The transverse strain of CdTe (zinc blende) is to be brought to -0.384 %, within 0.080 %, by choosing the strain along [110] under uniaxial stress. PBE calculations in CP2K are used. Runs can be made at -2.4, -1.2, +1.2 and +2.4 % only.

The first run is made at -2.4 %. The result is 0.768 %. So far the value was too high. The search moved to +1.2 % because a crystal that is stretched in one direction usually shrinks across it. This run gave -0.396 %. This is close enough to the target. The search took two runs in all.